AlGa5As6 (P3m1): adjusting the biaxial strain in the (0001) plane to reach a given in-plane stress

Our question concerns AlGa5As6 (P3m1): what biaxial strain in the (0001) plane brings its in-plane stress to 3.20 GPa, give or take 0.40 GPa? To find out, we run PBEsol calculations in VASP 6.6.1. Only -2.4, -1.2, +1.2 and +2.4 % are available as settings for the runs, and any answer must be chosen from among them.

A first run at -1.2 % gives a value of -2.04 GPa. Since the value is too low and more stretching needs more tensile stress, there is no need to test settings on the other side. The next run, at +1.2 %, produces 1.85 GPa. Fitting a straight line through the last two runs, we expect the target at about +2.0 %, so the next run is at +2.4 %, the nearest possible setting. It gives 3.48 GPa. This lies within the tolerance of the target, so the search ends here.

For reference, all of these runs are collected in the following table in the order they were made.

```
strain (%)  in-plane stress (GPa)
-1.2                        -2.04
1.2                          1.85
2.4                          3.48
```